## Tuning the volume per atom of RbBr (rock salt) by share of Rb replaced by Cs

This section reports on a search for the share of Rb replaced by Cs at which RbBr (rock salt) attains a volume per atom of 43.448 Å³, with a tolerance of 0.300 Å³. All runs use PET-OMAD-S in UPET. Only the settings 0, 25, 50, 75 and 100 % are open to calculation in the present work.

The initial run was made at 0 % and produced 40.079 Å³. The starting setting was the most extreme one available. Its value fell short of the target. Settings on the far side do not exist, so the search moved the other way. With 25 %, the value is 41.922 Å³.

On a straight-line estimate through the last two results, the target lies at about 46 %. The next run was therefore made at 50 %, the nearest possible setting, and gave 43.576 Å³. The tolerance is met, and the search is accordingly closed.